**Matching a set ionisation energy within a group of films with (001) faces**

Goal: an ionisation energy of 2.9 eV ± 0.2 eV among 16 films with (001) faces. Candidates are calculated one by one (PBEsol, GPAW). The table lists the mean nearest-neighbour distance of every candidate, as known from earlier calculations.

| candidate | crystal structure | film | mean nearest-neighbour distance (Å) |
|---|---|---|---|
| AgCl(001) | – | 8 Å, Ag at the surface | 2.70 |
| SrWO4(001) | I4_1/a | 11.8 Å | 1.91 |
| BaO2(001) | I4/mmm | 10.1 Å | 1.87 |
| SnF2(001) | P4_12_12 | 12.4 Å | 2.07 |
| BaSeS3(001) | P2_1/m | 20.4 Å | 2.41 |
| Ca3AsN(001) | Pnma | 6.7 Å | 2.41 |
| SnPb2S3(001) | Immm | 12.4 Å | 2.72 |
| TiO2(001) | Pnma | 18.1 Å | 1.83 |
| KBrO4(001) | I4_1/a | 13.0 Å | 1.85 |
| RbHgSe(001) | – | 7 Å, Rb at the surface | 2.94 |
| Al3In2N5(001) | – | 10 Å, In at the surface | 2.03 |
| SnO2(001) | rutile | 8.0 Å | 2.00 |
| Sr2TiO4(001) | I4/mmm | 6.3 Å | 2.15 |
| BiVO4(001) | I4_1/a | 5.8 Å | 1.81 |
| LiI(001) | rock salt | 5.9 Å | 2.79 |
| GaAs(001) | Pa-3 | 10.4 Å | 2.42 |

Earlier results for films with (001) faces show that those with a larger mean nearest-neighbour distance mostly have a lower ionisation energy. This guides the choice.

1. For SnF2(001), tried first, the ionisation energy comes out at 5.7 eV.
2. Too high, hence AgCl(001), with mean nearest-neighbour distance 2.70 Å, which is larger. It gives 5.4 eV.
3. Too high. Next is RbHgSe(001), whose mean nearest-neighbour distance is larger (2.94 Å). Result: 2.9 eV.

The result meets 2.9 eV within the tolerance, and this crystal is the one looked for.